At which biaxial strain in the (11-20) plane does the minimum direct gap of CaMgO2 (R-3m) come to 4.14 eV, within 0.02 eV? This is determined by calculations with PBE in CP2K. Runs can only be made at the following settings: -2, -1, 0, +1 and +2 %.

A first run at 0 % gives a value of 4.06 eV. The value falls short of the target. To establish which way to go, a run at +1 % follows. It gives 3.96 eV.

By a linear estimate the target lies at about -0.8 %. The nearest setting, -1 %, is run next and gives 4.15 eV. The search ends here, since the result is close enough to the target. Total: three runs.